# Finding the biaxial strain in the (001) plane at which NiPt7 (P2/m) reaches a target strain normal to the plane

For NiPt7 (P2/m), which biaxial strain in the (001) plane brings the strain normal to the plane to 2.62 %? We accept a result within 0.20 %. Calculations are done with MEAM, using LAMMPS. The available settings are -2, -1, +1 and +2 %. No other values can be run.

First run: +1 %. Result: -1.14 %. The value so far is too low. Since a crystal that is stretched in a plane usually gets thinner across it, the next setting is -1 %. It gives 1.22 %.

Draw a straight line through the last two points. It hits the target near -2.2 %. The next run is at -2 % and gives 2.51 %. This is within the tolerance. The search ends after three runs.